This search covers 11 crystals that contain tin and targets a formation energy of −2.4111 eV/atom within 0.0900 eV/atom. The formation energy is calculated for each candidate in turn, with MACE-MPA-0 in MACE. Earlier calculations give the volume per atom of each candidate, listed below.

<table>
<tr><th>candidate</th><th>structure</th><th>volume per atom (Å³)</th></tr>
<tr><td>HfGe2SnO8</td><td>I-4m2</td><td>11.865</td></tr>
<tr><td>NiCuAgSn</td><td>Pm</td><td>15.581</td></tr>
<tr><td>AuSn</td><td>CsCl type</td><td>22.588</td></tr>
<tr><td>Zn4SiSnO8</td><td>I-4</td><td>12.888</td></tr>
<tr><td>Ba3Ta2SnO9</td><td>P6_3/mmc</td><td>16.951</td></tr>
<tr><td>LaSn2Pb</td><td>P4/mmm</td><td>28.692</td></tr>
<tr><td>ZrSn2Pb3O9</td><td>P-3m1</td><td>14.347</td></tr>
<tr><td>Si3SnO8</td><td>Immm</td><td>9.204</td></tr>
<tr><td>ZrSi4Ge2SnO16</td><td>Cm</td><td>9.582</td></tr>
<tr><td>GeSnSb2Te3Se2</td><td>Cm</td><td>31.776</td></tr>
<tr><td>CaSn2PbO6</td><td>Pmm2</td><td>13.982</td></tr>
</table>

Among crystals that contain tin, a larger volume per atom has mostly gone with a higher formation energy in earlier results. We use this to pick candidates.

ZrSn2Pb3O9 comes first, and its formation energy is −1.8611 eV/atom. The value is above the target. The next candidate should have a smaller volume per atom. Si3SnO8 has 9.204 Å³, and it gives −2.4232 eV/atom. With this result the crystal meets the target of −2.4111 eV/atom, and we stop after two runs.